### Matching a desired maximum zone-centre phonon frequency without LO shift among crystals of two elements

Which of 8 crystals of two elements has a maximum zone-centre phonon frequency without LO shift of 1891.7 cm⁻¹, within 10.0 cm⁻¹? To find out, the maximum zone-centre phonon frequency without LO shift is calculated with PBEsol in VASP, one candidate at a time. What is known beforehand is the mean atomic mass of each crystal, listed in the table below.

```
candidate            mean atomic mass (u)
GaRu3 (Fm-3m)                        93.2
SiSe2 (Cc)                           62.0
AgSn (P-3m1)                        113.3
IrW (Pmma)                          188.0
Sb2O3 (P-3m1)                        58.3
MgC2 (C2/c)                          16.1
LuFe2 (cubic Laves)                  95.6
Ti2Ag (I4/mmm)                       67.9
```

Earlier results for crystals of two elements offer a useful guide: among them, a higher mean atomic mass mostly goes with a lower maximum zone-centre phonon frequency without LO shift. That pattern shapes the choice of which candidate to try.

The calculation begins with GaRu3 and returns 212.9 cm⁻¹. That is too low, so the next candidate should have a lower mean atomic mass: MgC2, with 16.1 u. It gives 1885.1 cm⁻¹. That is within the tolerance, so this crystal is the one the search was looking for, found after two runs.